Using GPAW 26.7.0 with PBEsol, we calculate the ionisation energy of one candidate at a time until one of the 12 films with (110) faces comes within 0.10 eV of 5.03 eV.

Before starting, it helps to look at what is already known. The band gap of each candidate has been calculated before and is given below.

| candidate | crystal structure | film | band gap (eV) |
|---|---|---|---|
| GeSe2(110) | I-42d | 8.2 Å | 1.46 |
| Cs2RbI3(110) | I4/mmm | 3.8 Å | 3.92 |
| AlSb(110) | zinc blende | 4.4 Å | 1.36 |
| CaV2O6(110) | C2/m | 13.7 Å | 2.55 |
| TaNO(110) | C2/m | 3.7 Å | 2.29 |
| CdS(110) | zinc blende | 18.5 Å | 1.30 |
| GeSnTe2(110) | P4/mmm | 12.2 Å | 0.33 |
| AlCuTe2(110) | I-42d | 8.5 Å | 0.85 |
| CdF2(110) | fluorite | 9.5 Å | 2.79 |
| InAlN2(110) | P4/mmm | 6.6 Å | 0.23 |
| SiO2(110) | – | 11 Å, O at the surface | 3.79 |
| CdSe(110) | zinc blende | 10.7 Å | 1.21 |

Earlier results for films with (110) faces show that those with a larger band gap mostly have a higher ionisation energy. We use this to guide the choice.

Our first calculation is for CdS(110), with a result of 5.97 eV. That is too high, so we turn to a crystal with a smaller band gap: GeSnTe2(110), with 0.33 eV. It gives 4.18 eV. Fitting a straight line through the last two points, we aim for a band gap of about 0.79 eV. That leads us to AlCuTe2(110) (0.85 eV), which gives 5.05 eV. This crystal meets the target of 5.03 eV within the tolerance, so it is the one we were looking for. The search took three runs.